SiGe2 (Cmcm): steering its ionisation energy with the thickness of a hydrogen-capped film with (001) faces

Calculations with PBE in GPAW 26.7.0 are used to find the thickness of a hydrogen-capped film with (001) faces at which the ionisation energy of SiGe2 (Cmcm) comes to 4.42 eV, within 0.02 eV. The available runs cover 6.6, 9.9, 13.1 and 16.4 Å and nothing in between.

The first run, at 13.1 Å, gives 4.35 eV. To see which way the value moves after a first result that is too low, we add a run at 6.6 Å and obtain 4.60 eV. The results at 6.6 Å and 13.1 Å bracket the target. A run at 9.9 Å, between them, yields 4.43 eV. The run at 9.9 Å gives 4.43 eV, close enough to 4.42 eV, and the search ends after three runs.